Which pressure brings the volume per atom of Zr4GeO10 (I4/mmm) to 10.66 Å³, within 0.03 Å³? Calculations with rigid-ion Morse, done in LAMMPS 22 Jul 2025, settle this. The choice of setting is limited to 0, 4, 8, 12 and 16 GPa.

The first run, at 4 GPa, gives 10.53 Å³.

The value is too low. We know that pressure lowers the volume per atom. So we move to 0 GPa. The result is 10.67 Å³.

This matches 10.66 Å³ within the tolerance. The search stops after two runs.

Interpolation between the runs puts exactly 10.66 Å³ at about 0.29 GPa.